The aim is to find, among 8 crystals of three elements, a crystal whose minimum direct gap is 1.21 eV to within 0.20 eV. The minimum direct gap was computed with HSE03 in VASP, one candidate at a time. Before these calculations, the structures were relaxed with a different method, PBEsol. We list below the mean atomic mass of all candidates, which is known beforehand.

| candidate | mean atomic mass (u) |
|---|---|
| LaYO3 (Pnma) | 55.2 |
| In4SeS3 (Pm) | 79.3 |
| Si2GeO6 (C2) | 25.0 |
| LiTaO3 (R-3c) | 47.2 |
| Al4Sb3P (P-4m2) | 63.0 |
| SrTiO3 (Imma) | 36.7 |
| LuPdSb (half-Heusler) | 134.4 |
| In3As2P (P3m1) | 87.5 |

For crystals of three elements, earlier results indicate that the minimum direct gap is mostly smaller where the mean atomic mass is higher. The choice of candidates follows this trend. We started with SrTiO3, which gives 3.16 eV. This is above the target, so we turned to Al4Sb3P, whose mean atomic mass of 63.0 u is higher. Its result is 1.27 eV. This crystal satisfies the target of 1.21 eV, which ends the search.